Search over the biaxial strain in the (001) plane for MgCuSb (half-Heusler), target strain normal to the plane -1.24 %, tolerance 0.10 %. Method PBEsol, program VASP. Settings that can be run are limited to -1.5, -0.75, +0.75 and +1.5 %.

At -1.5 % the first run gives 1.35 %. So far the value is too high. The next run uses -0.75 %, chosen because a crystal that is stretched in a plane usually gets thinner across it. It gives 0.66 %. A straight line through the last two runs reaches the target at about +1.32 %. Nearest available setting +1.5 %: -1.24 %. The target was -1.24 %, and this result is within tolerance. Done.